The density of SiC (P6_3mc) depends on the biaxial strain in the (0001) plane. We look for the biaxial strain in the (0001) plane that gives 3.22 g/cm³, within 0.01 g/cm³. For this we run PBEsol calculations in VASP 6.6.1. The runs are limited to -1, -0.5, 0, +0.5 and +1 %.

We start at +1 %. The result is 3.16 g/cm³. Our value is too low. It is known that stretching a crystal usually lowers its density. This points to +0.5 % as the next setting. With +0.5 %, the value is 3.19 g/cm³. By a straight line through the last two points, the target lies at about 0.00 %. We run at 0 %, the nearest setting. This gives 3.22 g/cm³. The tolerance is met. The search took three runs in total.